In this protocol the biaxial strain in the (11-20) plane is varied until the minimum optical phonon frequency of WSi2 (P6_222), calculated with r2SCAN in VASP 6.6.1, matches 162.5 cm⁻¹ within 0.4 cm⁻¹. Runs are available at -2, -1, 0, +1 and +2 % and at no other setting.

We begin at 0 %, where the calculation yields 161.8 cm⁻¹. Because the value is too low and the direction of the change is not yet known, a second calculation is carried out at +1 %, giving 154.7 cm⁻¹. The direction of the last step proved wrong, so a run on the other side, at -1 %, follows. It gives 163.7 cm⁻¹. Since -1 % and 0 % are adjacent settings whose results bracket the target of 162.5 cm⁻¹, and neither result falls within the tolerance, the search closes without success. The best available choice is 0 %, at 161.8 cm⁻¹, and the straight line joining the two results meets the target at about -0.4 %.

Below, the runs are listed one by one in the order in which they were made.

| strain (%) | min. optical phonon at Γ (cm⁻¹) |
|---|---|
| 0 | 161.8 |
| 1 | 154.7 |
| -1 | 163.7 |